The goal is a band gap of 1.944 eV for Ga2O3 (Pbcn), within 0.030 eV. We vary the biaxial strain in the (001) plane and calculate with PBEsol in VASP. Calculations are available only at -2.4, -1.2, 0, +1.2 and +2.4 %.

The search begins at 0 %, with a result of 2.413 eV. The value lies above the target. A second run, at -2.4 %, gives 2.636 eV and shows the direction.

The direction was wrong. So we turn back and run at +2.4 %. It gives 1.958 eV. The target is reached within the tolerance. In total, three runs were made.